The aim is to find the biaxial strain in the (100) plane at which the volume per atom of NbW2Mo2 (Fmmm) reaches 16.07 Å³, within 0.03 Å³. This is determined by calculations with PBEsol in VASP. Calculations are available only at the following settings: -1, 0, +1 and +2 %.

Starting at 0 %, the calculation returns 15.87 Å³. It is known that stretching a crystal usually gives it more volume. As the value was too low, the search moved to +2 %, and the result was 16.28 Å³.

Linear estimation from the last two runs places the target near +1.0 %. The closest available setting, +1 %, gives 16.07 Å³. The result agrees with the target of 16.07 Å³ within the tolerance, so no further runs were made.